The target is a Young's modulus of 147 GPa, within 4 GPa. The candidates are 14 crystals that contain phosphorus. Each is calculated in turn with PET-OMat-S in UPET. Earlier calculations give the mean nearest-neighbour distance of each candidate. The table lists these values.

| candidate | structure | mean nearest-neighbour distance (Å) |
|---|---|---|
| Fe6As2P | P-6 | 2.295 |
| Ga2In2SbP3 | Cm | 2.480 |
| In4Sb2AsP | P1 | 2.684 |
| CaCdPCl | Pmm2 | 2.634 |
| Hf2Ge2PI | P4mm | 2.751 |
| Al2In4As3P3 | Pmm2 | 2.526 |
| NiBiP | Pca2_1 | 2.405 |
| Mn2CoNiP2 | P2_1/m | 2.247 |
| In6SbAs4P | P3m1 | 2.671 |
| In3As2P | Imm2 | 2.617 |
| Al4Sb2AsP | P1 | 2.492 |
| Al3InP4 | P-43m | 2.414 |
| Ga4InSb4P | R3m | 2.647 |
| GaIn2AsP2 | Cc | 2.473 |

We limit the rule to crystals that contain phosphorus. For these, earlier results show that a larger mean nearest-neighbour distance mostly means a lower Young's modulus. The next candidate is chosen accordingly. Ga4InSb4P is calculated first. Its Young's modulus is 64 GPa. This is too low. So a crystal with a smaller mean nearest-neighbour distance comes next. That is NiBiP, with a mean nearest-neighbour distance of 2.405 Å. It gives 75 GPa. Too low. The next candidate needs a smaller mean nearest-neighbour distance. We take Mn2CoNiP2, at 2.247 Å. The result is 228 GPa. A straight line through the last two results puts the target at a mean nearest-neighbour distance of about 2.331 Å. Among those left, Fe6As2P comes nearest, at 2.295 Å. It gives 145 GPa. This matches the target of 147 GPa. The crystal sought is found after four runs.